The question considered is which pressure brings the elastic constant C11 of Au (fcc) to 228 GPa, with a tolerance of 4 GPa. It is answered by PBEsol calculations in VASP. Results exist for the settings 0, 3, 6 and 12 GPa only. Intermediate settings were not computed.

Starting at 0 GPa, the value obtained is 193 GPa. A value that is too low at the outermost setting leaves only one direction open. This was the outcome of the first run, and the search continued with 6 GPa, which gave 230 GPa.

The result is close enough to 228 GPa, so no further runs are needed. The search took two runs. An interpolation between the runs places the exact value of 228 GPa near 5.68 GPa.